Using VASP 6.6.1 and r2SCAN, we search for the share of Te replaced by S at which ZrSnTe4 (single layer) reaches a density of states near the Fermi level of 0.181 states/eV per atom within 0.004 states/eV per atom. Calculations are available only at the following settings: 0, 25, 50 and 75 %.

At 25 %, the first result is 0.225 states/eV per atom. One run cannot show whether to increase or decrease the setting, and the value is too high. At 50 % we obtain 0.182 states/eV per atom. That value lies close enough to the target of 0.181 states/eV per atom, and the search stops after two runs.